## Tuning the transverse strain of Si (diamond) by strain along [111] under uniaxial stress

The aim is to find the strain along [111] under uniaxial stress at which the transverse strain of Si (diamond) reaches 0.46 %, within 0.04 %. This is determined with PET-OMAD-S calculations in UPET 0.3.1. Runs are available at -2, -1, +1 and +2 % and at no intermediate or further settings.

Starting at −1 %, the calculated value is 0.22 %. It is known that a crystal that is stretched in one direction usually shrinks across it. With the current value too low, this points to −2 % as the next setting. The run gave 0.45 %. This is sufficiently close to the target of 0.46 %, so the search ends after two runs.